The aim is to locate the pressure for which NiSe (NiAs type) has a minimum optical phonon frequency of 114.45 cm⁻¹, accurate to 1.00 cm⁻¹, and UPET calculations at the PET-OMat-S level serve this purpose. Only the settings 0, 2.5, 5 and 7.5 GPa are accessible to the calculations, which restricts the comparison to these points.

The opening run is made at 0 GPa and returns 101.03 cm⁻¹.

A value that is too low at the very end of the range leaves only the settings on one side to be tried, and the search accordingly moved to 2.5 GPa, where the result was 107.83 cm⁻¹.

A straight line through the last two runs reaches the target at about 4.9 GPa, and the nearest available setting, 5 GPa, gives 115.10 cm⁻¹.

As this result falls within the tolerance around the target of 114.45 cm⁻¹, the search stopped at this point.